Which of 17 point defects in crystals that contain selenium has a change in volume per atom of 2.5 %, within 0.2 %? We calculate the change in volume per atom for one candidate at a time, with r2SCAN+rVV10 in VASP 6.6.1. Earlier work gives us the distance to the site's neighbours for all candidates. The table collects them.

| candidate | crystal structure | defect | mean distance to neighbours (Å) |
|---|---|---|---|
| W2Mo2Se7S | P3m1 | Fe-doped, cell of 36 atoms | 2.514 |
| SnSb4Se7 | P-3m1 | Bi-doped, cell of 48 atoms | 2.953 |
| GeSnSe2 | Pmn2_1 | 25% Al | 2.454 |
| NbWSe4 | P-3m1 | 25% Bi | 2.887 |
| PtSe2 | CdI2 type | Re-doped, cell of 27 atoms | 2.543 |
| HfSe2 | CdI2 type | Br-doped, −0.5% biaxial strain in the (0001) plane, cell of 27 atoms | 2.797 |
| Ge7SnSe8 | Cm | Bi-doped, cell of 32 atoms | 2.781 |
| Ge4TeSeS2 | Pm | 6.25% Ga | 2.687 |
| WMoSe2S2 | P-6m2 | N-doped, cell of 24 atoms | 2.019 |
| Zn5SeS4 | R3m | 20% Li | 2.517 |
| NbMo3Se8 | Pmm2 | Te-doped, cell of 24 atoms | 2.711 |
| Mo4Te3Se4S | P3m1 | Ta-doped, cell of 36 atoms | 2.661 |
| Ge4Se3S | Pm | 12.5% Al | 2.469 |
| TiMoTe2Se2 | P3m1 | 12.5% I | 2.757 |
| Mo4Te7Se | P3m1 | As-doped, cell of 36 atoms | 2.523 |
| GeSb2Te3Se | Pm | I-doped, cell of 28 atoms | 3.037 |
| SnSe2 | CdI2 type | Pd-doped, cell of 27 atoms | 2.543 |

Among point defects in crystals that contain selenium, a larger distance to the site's neighbours mostly goes with a larger change in volume per atom, as earlier results show. This guides our next pick. The first candidate is Br-doped HfSe2. Its change in volume per atom comes out as 0.4 %. The value falls short. We choose I-doped GeSb2Te3Se, whose distance to the site's neighbours of 3.037 Å is larger. The calculation yields 2.5 %. So this crystal is the one we want. The search ends.